Searching mercury-doped crystals for the desired substitution energy

The aim here is to find which of 12 mercury-doped crystals has a substitution energy of 0.40 eV within 0.08 eV, calculating the substitution energy with HSE06 in the unnamed code for one candidate at a time. Known from earlier work, the change in volume per atom of each candidate appears in the table below.

| candidate | crystal structure | defect | change in volume (%) |
|---|---|---|---|
| In2Au | antifluorite | Hg-doped, cell of 24 atoms | 0.324 |
| Mg2InPN4 | Pmn2_1 | Hg-doped, cell of 64 atoms | 0.568 |
| Al3Ni2 | P-3m1 | Hg-doped, cell of 30 atoms | 1.611 |
| InSb | Cmcm | Hg-doped, cell of 24 atoms | 1.311 |
| Al2GaCo3 | P4/mmm | Hg-doped, cell of 24 atoms | 2.867 |
| TaAl3 | I4/mmm | Hg-doped, cell of 36 atoms | 1.318 |
| Cu3AsS4 | Pmn2_1 | Hg-doped, cell of 32 atoms | 3.025 |
| ZnAg2I4 | Pmn2_1 | Hg-doped, cell of 28 atoms | 1.356 |
| TiAl2 | I4_1/amd | Hg-doped, cell of 24 atoms | 1.348 |
| BeCdGe2P4 | I-4 | Hg-doped, cell of 40 atoms | -0.101 |
| In2Pt | antifluorite | Hg-doped, cell of 24 atoms | 0.104 |
| ZnCdSi2P4 | I-4 | Hg-doped, cell of 40 atoms | -0.087 |

Among mercury-doped crystals, a larger change in volume per atom has mostly gone along with a higher substitution energy in earlier results, which served as a guide in this search.

The first candidate is Hg-doped ZnAg2I4, whose substitution energy comes out as 0.99 eV. Being too high, the result leads to Hg-doped Mg2InPN4, a candidate with a smaller change in volume per atom of 0.568 %. Its calculation gives 3.46 eV. Contrary to the rule of thumb, Hg-doped Mg2InPN4 takes the value further from the target, which shows that the change in volume per atom does not decide everything, and the search continues. To bring the value down, the search moves to a smaller change in volume per atom and takes Hg-doped BeCdGe2P4 (-0.101 %), which gives 0.47 eV. The value is close enough to 0.40 eV to identify this crystal as the one sought, after three runs.